This memo records a search for the share of In replaced by Al at which GaIn3Sb2As2 (Pmm2) has a volume per atom of 28.53 Å³, within 0.20 Å³, using PBEsol in VASP. Runs are available only at the following settings: 0, 33.3, 66.7 and 100 %.

The first run, at 0 %, gives 29.87 Å³. Result of the first run, made at an extreme setting: too high. This leaves settings on one side only. 66.7 % is run next and gives 27.12 Å³. The last two runs, joined by a straight line, give an estimate of about 33 %. The next run is at 33.3 %, the nearest setting available, and gives 28.47 Å³. This is within tolerance of the target, and the search ends.